The work function of NbWSe4 (single layer) as a function of share of Se replaced by Te: locating a target value

Our question concerns NbWSe4 (single layer): which share of Se replaced by Te yields a work function of 5.060 eV within 0.001 eV? We proceed by running r2SCAN calculations in GPAW. The crystal structures had been relaxed beforehand with a different method, PBEsol. Since calculations could be done at 0, 50, 75 and 100 % only, the question must be answered among these values.

We begin at 50 % and obtain 5.075 eV. Too high so far. Since one run alone does not show which way to go, a second one follows at 100 %, yielding 5.060 eV. The run at 100 % gives 5.060 eV and so meets the target. In total we needed two runs.